Among 15 crystals that contain oxygen, the one with a maximum zone-centre phonon frequency without LO shift of 785.04 cm⁻¹, within 20.00 cm⁻¹, was sought by calculating one candidate after another with PW91 in VASP 6.6.1. Previous calculations supply the volume per atom for all candidates, listed in the table that follows.

| candidate | volume per atom (Å³) |
|---|---|
| ZrO2 (P4_2/nmc) | 11.5 |
| RbBiO3 (cubic perovskite) | 16.4 |
| SnO2 (rutile) | 12.6 |
| ZnCdO2 (P-4m2) | 14.5 |
| LaScO3 (P3m1) | 14.1 |
| SnSiO4 (Cmmm) | 10.2 |
| ZrGeO4 (P-4m2) | 11.0 |
| TiSiO4 (Cmmm) | 9.3 |
| Na3AuO (Pm-3m) | 19.6 |
| SrSn2PbO6 (Fm-3m) | 13.9 |
| Cu2O (Pn-3m) | 13.3 |
| SrCaO2 (R-3m) | 15.8 |
| Al2O3 (R3m) | 9.3 |
| KNaO (half-Heusler) | 18.9 |
| KAgO (half-Heusler) | 19.1 |

Since earlier results for crystals that contain oxygen mostly pair a larger volume per atom with a lower maximum zone-centre phonon frequency without LO shift, candidates were chosen with this in mind.

The search begins with ZnCdO2, which gives a maximum zone-centre phonon frequency without LO shift of 475.64 cm⁻¹.

As the result falls short of the target, TiSiO4, with a smaller volume per atom of 9.3 Å³, is calculated next and gives 829.25 cm⁻¹.

The two most recent results, joined by a straight line, point to a volume per atom near 10.0 Å³, and SnSiO4, with 10.2 Å³ the closest of those left, gives 804.60 cm⁻¹.

This crystal meets the target within the tolerance and ends the search.